We look for the thickness of a film with (10-10) faces that brings the electron affinity of SrNiO3 (P6_3mc) to 2.066 eV, allowing a deviation of 0.010 eV. The runs are HSE06 calculations carried out in the unnamed plane-wave code. Here the available settings are 4.6, 9.3, 13.9 and 18.5 Å, and results exist for no others.

The search opens with a run at 9.3 Å, which gives 2.249 eV. That lies above the target. To learn which way to move, we add a run at 18.5 Å, which gives 2.307 eV. This moved away from the target, so we turn round and try 4.6 Å, on the other side, obtaining 2.073 eV. The result agrees with 2.066 eV to within the tolerance, and no further runs are needed.